At which share of In replaced by Pb does the distance to the site's neighbours of InSb (wurtzite) reach 3.0144 Å, within 0.0040 Å? We answer this with PBE calculations in VASP 6.6.1. Calculations are available only at 0, 5.56, 12.5 and 25 %.

The search begins at 25 %, with a result of 3.0302 Å. The opening run at the edge of the range produced a value that is too high. With one side excluded, the search continues at 5.56 %, which yields 3.0042 Å.

From a straight line through the last two runs, the target lies near 13.2 %. Running at the nearest setting, 12.5 %, yields 3.0140 Å. This lies within the tolerance, and the search ends after three runs.

The complete sequence of runs is given in the table below.

| share replaced (%) | mean distance to neighbours (Å) |
|---|---|
| 25 | 3.0302 |
| 5.56 | 3.0042 |
| 12.5 | 3.0140 |